My goal was a minimum direct gap of 1.158 eV for SnC (P6_3mc), within 0.030 eV, by adjusting the pressure. I did the calculations in VASP at the PBE+rVV10L level. All structures had been relaxed with PBEsol first, and I used them as they were. I can't choose the setting freely. The runs can be done at 0, 4, 8, 12 and 16 GPa and at no other values.

My first run, at 0 GPa, gave 0.865 eV. The value from my first run was too low, and that run had used the last setting available in that direction. That left one side only, so I tried 4 GPa and got 1.022 eV.

The last two runs, joined by a straight line, point to about 7.5 GPa. I went with 8 GPa, the closest I could do, which gave 1.158 eV. Close enough to the target, so I stopped here.

Here is the full list of runs, in the order I ran them.

```
pressure (GPa)  minimum direct gap (eV)
0                                 0.865
4                                 1.022
8                                 1.158
```